The question is which of 11 crystals that contain silver has a density of 9.1 g/cm³, within 0.3 g/cm³. The density is calculated for one candidate at a time with PET-OMat-S in UPET.

The candidates are listed with their known mean atomic mass.

```
candidate     structure  mean atomic mass (u)
Al7Ag             Fm-3m                    37
Ti2CuAg            P4mm                    67
NbAg4              I4/m                   105
GaCu4Ag2Sn         Amm2                    82
Ag3Ir              Pmm2                   129
CuAgPt2         Heusler                   140
LiAg           I4_1/amd                    57
CoAg2Sn2          P-6m2                   102
Al5Cu4Ag           C2/m                    50
Ag2Au3Pd2Si3       P2/m                   110
Al2AgAu            Cmmm                    90
```

Among crystals that contain silver, a higher mean atomic mass has mostly been found together with a higher density in earlier results. The choice of the next candidate was guided by this.

A first calculation for CuAgPt2 yields 15.3 g/cm³. Too high a value is found, so the search moves to a lower mean atomic mass. For GaCu4Ag2Sn, with 82 u, 9.0 g/cm³ is obtained. With this, the sought crystal is found, and no further candidates were calculated.